I want to find the share of Ga replaced by Al at which GaAs (zinc blende) has a mean nearest-neighbour distance of 2.4572 Å, within 0.0004 Å. For this, I run PBEsol calculations in VASP. The set of settings I can compute is fixed to 0, 25, 50, 75 and 100 %, and no other setting can be checked.

My first calculation is at 50 %, with a result of 2.4559 Å. The value is below the target, and one run does not show the direction. A second run at 25 % gives 2.4534 Å. The last step went the wrong way, so I go to 75 %, on the other side. It gives 2.4580 Å. Between 50 % and 75 % there is no further setting to try, and the target of 2.4572 Å falls between their results. Neither is within the tolerance. Closest: 75 %, giving 2.4580 Å. Linear estimate for the target: about 65 %.